## Following the mean nearest-neighbour distance of NiRu3 (Pmmm) as the biaxial strain in the (001) plane changes, up to the target value

The question here is at which biaxial strain in the (001) plane the mean nearest-neighbour distance of NiRu3 (Pmmm) reaches 2.562 Å, within 0.002 Å, and we answer it with PBE calculations in CP2K 2026.2. We're limited here, because the only settings available for a run are -1, 0, +1 and +2 %.

We start at 0 %, which gives 2.589 Å. That is too high, and from a single run we can't tell which way to move, so the second run goes at +2 %. It gives 2.561 Å. That is close enough, and with two runs made the search is finished.